The 9 films that contain arsenic considered here are calculated one at a time with SCAN in GPAW, until one gives an electron affinity of 4.04 eV within 0.01 eV. The geometries were taken from an earlier relaxation with r2SCAN.

The table below lists the band gap for each candidate, taken from earlier calculations.

| candidate | crystal structure | film | band gap (eV) |
|---|---|---|---|
| AlGaInAs3(010) | Imm2 | 10.3 Å | 1.0 |
| GaAs(001) | Pa-3 | 10.6 Å | 0.8 |
| AlGaBAs3(11-20) | P3m1 | 9.6 Å | 0.9 |
| Al2GaAsP2(11-20) | P3m1 | 7.8 Å | 1.6 |
| Al2SbAs(110) | – | 9 Å, As at the surface | 1.1 |
| Al3AsPN(11-20) | P3m1 | 7.3 Å | 1.7 |
| Ga3As2P(010) | Imm2 | 17.8 Å | 1.2 |
| AlAs(110) | zinc blende | 6.0 Å | 0.6 |
| Al2GaAs3(11-20) | P3m1 | 10.1 Å | 1.1 |

Earlier results for films that contain arsenic show that those with a larger band gap mostly have a smaller electron affinity. This guides the choice of candidate.

The first candidate is AlGaInAs3(010), with an electron affinity of 4.18 eV.

With the result above the target, Al2SbAs(110) follows, having a band gap of 1.1 eV, which is larger. Its result is 4.09 eV.

The straight line through the two most recent results meets the target at a band gap of about 1.2 eV. Nearest of the rest is Ga3As2P(010), at 1.2 eV, with a result of 4.04 eV.

The result falls within the tolerance of the target, so this is the crystal being sought.